Out of 12 crystals of the WC type, one with a shear modulus of 163.0 GPa is wanted, within 8.0 GPa. The shear modulus of each candidate is calculated separately, with PBEsol in VASP.

From earlier calculations, the formation energy is already known for each candidate. The values are as follows.

| candidate | formation energy (eV/atom) |
|---|---|
| MoC | −0.225 |
| AlCu | −0.132 |
| AlNi | −0.475 |
| TiN | −1.603 |
| IrRu | −0.027 |
| NbP | −1.094 |
| CrC | −0.136 |
| SrLa | 0.168 |
| AuRu | 0.515 |
| TaN | −1.359 |
| AuPt | 0.052 |
| CoCu | 0.159 |

Earlier results for crystals of the WC type show that those with a higher formation energy mostly have a lower shear modulus. This guides the choice of candidates.

Starting with SrLa, the calculated shear modulus is 9.9 GPa. This is too low, so the next candidate has a lower formation energy: NbP, whose formation energy is −1.094 eV/atom. It gives 120.6 GPa. From the last two results, a straight line reaches the target at a formation energy of roughly −1.577 eV/atom. The remaining candidate closest to this is TiN, at −1.603 eV/atom, and it gives 168.4 GPa. This crystal meets the requirement, and the search ends here.